We look for the pressure that gives GaCo (CsCl type) a lattice parameter a of 2.82 Å, to within 0.01 Å, using HSE06 in the unnamed plane-wave code. The only settings we can calculate are 0, 5, 10, 15 and 20 GPa.

First run at 0 GPa: 2.84 Å.

We know that pressure usually shortens the lattice parameters. With the value too high, the next setting is 10 GPa, and it returns 2.80 Å.

From the last two runs a straight line gives roughly 5.0 GPa. We take 5 GPa as the nearest setting. Result: 2.82 Å.

The value is close enough to 2.82 Å, so the search closes after three runs.